Which of 15 crystals of space group Pm has a Debye temperature of 436 K, to within 10 K? To find out, the Debye temperature is calculated for one candidate at a time with PET-OMat-S in UPET 0.3.1.

For each candidate, the mean nearest-neighbour distance has already been calculated. Those values are as follows.

| candidate | mean nearest-neighbour distance (Å) |
|---|---|
| Al4AsP2N | 2.171 |
| Ni4Si3Ge | 2.305 |
| TaNb7C2N2 | 2.186 |
| Sn6Pb2Te2Se5S | 2.803 |
| VSiC2 | 1.921 |
| Co4Si3Ge | 2.295 |
| CoPt7Si8 | 2.389 |
| MgHg3S4 | 2.535 |
| Ni3IrSi2Ge2 | 2.356 |
| Fe3NiSbAs7 | 2.367 |
| Mg4TeSe2S | 2.558 |
| Y3Sc3FeSbP | 2.810 |
| Ni8Si5Ge3 | 2.312 |
| Ta3Ir4MoSi4 | 2.477 |
| Ni3Pt5Si6Ge2 | 2.380 |

Previous results for crystals of space group Pm suggest a useful rule: where the mean nearest-neighbour distance is larger, the Debye temperature is mostly lower. The search makes use of this.

The first candidate is Co4Si3Ge, with a Debye temperature of 513 K. Since the value is above the target, a crystal with a larger mean nearest-neighbour distance comes next. Ta3Ir4MoSi4, whose mean nearest-neighbour distance is 2.477 Å, yields 367 K. A linear estimate from the two latest results places the target at about 2.391 Å in mean nearest-neighbour distance. CoPt7Si8, at 2.389 Å, is the closest remaining candidate, giving 316 K. The result for CoPt7Si8 is further from the target than before, against the rule of thumb, which means the mean nearest-neighbour distance does not tell the whole story. The search goes on regardless. To bring the value up, the next choice has a smaller mean nearest-neighbour distance: Ni4Si3Ge, at 2.305 Å, giving 436 K. This is the crystal being sought, so the search ends here.